Search over biaxial strain in the (001) plane for a target maximum zone-centre phonon frequency without LO shift in TiAl2 (Cmmm)

We search for the biaxial strain in the (001) plane at which the maximum zone-centre phonon frequency without LO shift of TiAl2 (Cmmm) reaches 352.5 cm⁻¹ within 2.0 cm⁻¹, using PBE calculations in the unnamed plane-wave code. The available settings are limited to -3.6, -2.4, -1.2 and 0 %.

A first run at 0 % gives a value of 347.0 cm⁻¹. Since the first run starts from the edge of the range and gives too low a value, the search can only move one way. The run with −2.4 % follows and gives 365.6 cm⁻¹.

From a straight line through the two most recent runs, the target lies at roughly −0.7 %. At −1.2 %, the closest available setting, we find 355.9 cm⁻¹. The target of 352.5 cm⁻¹ falls between the results of the adjacent settings −1.2 % and 0 %. Both miss the tolerance, so the search finds no suitable setting. The best of the two is −1.2 %, which gives 355.9 cm⁻¹, and a straight line between the results meets the target at about −0.7 %.